Suppose we need the minimum direct gap of ZrHfO4 (Cmmm) to be 3.780 eV, within 0.010 eV. We find the biaxial strain in the (001) plane that achieves this by calculating with PBE in FLEUR MaX-R8.1 at one setting after another. The structures themselves come from an earlier relaxation with PBEsol, not from the method used for the properties. The available settings are -3, -2, -1 and 0 %. Any answer therefore has to be one of these values.

We begin at 0 % and obtain 3.707 eV. We started at the edge of the range of settings. That result was too low, which left only the settings on one side as candidates. Of these, -2 % came next, with a result of 3.854 eV. A straight line through the last two runs reaches the target at about -1.0 %. The nearest available setting is -1 %, which gives 3.786 eV. That is close enough to the target of 3.780 eV, and no further runs were needed. In total the search took three runs.